At what biaxial strain in the (0001) plane does the volume per atom of AlB2N3 (P6_3mc) reach 7.32 Å³, to within 0.01 Å³? We answer this with calculations using LDA in VASP 6.6.1. The setting cannot be varied freely here, because results can be obtained at -0.5, 0, +0.5 and +1 % and at no other values.

A first calculation at -0.5 % yields 7.19 Å³. So far the value is too low. Since stretching a crystal usually gives it more volume, the next setting should lie on the side that corrects this, and we therefore try 0 %, which gives 7.26 Å³.

If the last two results are joined by a straight line, the target falls at about +0.43 %. We calculate at +0.5 %, the available setting nearest to it, and get 7.32 Å³. The result is within the tolerance of the target, so we stop here, having made three runs.